Goal: find the thickness of a film with (10-10) faces at which the electron affinity of AlN (P6_3/mmc) reaches 3.2 eV, within 0.1 eV. We run PBE calculations in Quantum ESPRESSO 7.5. The only settings we can calculate are 5.7, 8.6, 11.5 and 14.3 Å.

We start at 11.5 Å and get 2.9 eV.

Below target, direction unknown. Second run at 8.6 Å: 3.0 eV.

We continue in the same direction, to 5.7 Å, since the last step falls short. Result: 3.2 eV.

That is within the tolerance. The search takes three runs in total.